Which of 14 crystals that contain aluminium has a maximum zone-centre phonon frequency without LO shift of 690 cm⁻¹, within 20 cm⁻¹? To find out, we calculate the maximum zone-centre phonon frequency without LO shift with PBEsol in Quantum ESPRESSO, one candidate at a time.

The table below gives the mean atomic mass, which is known for all candidates:

| candidate | structure | mean atomic mass (u) |
|---|---|---|
| AlAg | R-3m | 67.43 |
| GaAlAs2 | P3m1 | 61.64 |
| InAlSb2 | R3m | 96.33 |
| Al5InP6 | P3m1 | 36.30 |
| Al2GaP2N | P3m1 | 33.27 |
| Al2SbAs | R3m | 62.66 |
| AlTlSeS | R3m | 85.60 |
| Al4As3P | P-4m2 | 45.46 |
| GaAlN2 | Pmn2_1 | 31.18 |
| AlIn4As5 | I-4m2 | 86.09 |
| Al4Sb3As | P-43m | 68.52 |
| Sc2AlGaN4 | Pmmm | 30.33 |
| AlAs | zinc blende | 50.95 |
| YSc2AlN4 | P4/mmm | 32.73 |

Previous results give us a rule of thumb for crystals that contain aluminium. When their mean atomic mass is higher, their maximum zone-centre phonon frequency without LO shift is mostly lower, and this guides the choice.

Our first calculation, for InAlSb2, gives 308 cm⁻¹. That falls short of the target, which points to a lower mean atomic mass. The choice is Al4As3P, with a mean atomic mass of 45.46 u, and it comes out at 427 cm⁻¹. The value lies below the target. A crystal with a lower mean atomic mass should help, so Sc2AlGaN4 (30.33 u) is next, giving 695 cm⁻¹. This crystal fits the target of 690 cm⁻¹, and the search ends here.